## Adjusting uniaxial strain along x to reach a chosen energy above the undeformed crystal in Ga2O3 (corundum)

I wanted to find the uniaxial strain along x at which the energy above the undeformed crystal of Ga2O3 (corundum) reaches 2.9 meV/atom, within 0.5 meV/atom, using LDA calculations in the unnamed code. The available settings are limited to +0.75, +1.5, +2.25 and +3 %, and I have no runs at any other value.

Starting point: +0.75 %, result 0.7 meV/atom. The value so far is too low. Since the energy rises as the crystal is deformed further, I moved to +1.5 %, which gave 2.7 meV/atom. The result lies within the tolerance of the target, so no further runs are needed.